We want a crystal with a volume per atom of 31.684 Å³, within 0.400 Å³, from a list of 10 crystals of space group R3m that contain tellurium. Method: rev-vdW-DF2, program: CP2K 2026.2, one candidate per run. The mean atomic mass of each candidate is already known:

| candidate | mean atomic mass (u) |
|---|---|
| SnPb2Sb2Te6 | 140 |
| BiSbTe3 | 143 |
| In2Te2S | 103 |
| Cd4SnTe4Se | 116 |
| Hg4SnTe4Se | 151 |
| LiGaTe2 | 83 |
| Zn4SnTe4Se | 97 |
| GaGeSbTe4 | 111 |
| AlGaTeSe2 | 76 |
| GaGe2BiTe5 | 118 |

Earlier work on crystals of space group R3m that contain tellurium suggests a rule of thumb: where the mean atomic mass is higher, the volume per atom is mostly larger too. We follow it here.

Cd4SnTe4Se goes first and gives 28.683 Å³.

Too low, so we chose SnPb2Sb2Te6, with a higher mean atomic mass of 140 u. It gives 35.280 Å³.

The linear estimate points to a mean atomic mass of about 127 u. Closest among the rest is GaGe2BiTe5, with 118 u. Result: 30.680 Å³.

Wrapping up the search here. None of the candidates we haven't tried has a mean atomic mass between 118 u and 140 u, which is where the results so far and the guiding rule say the wanted crystal should be. GaGe2BiTe5 came closest with 30.680 Å³.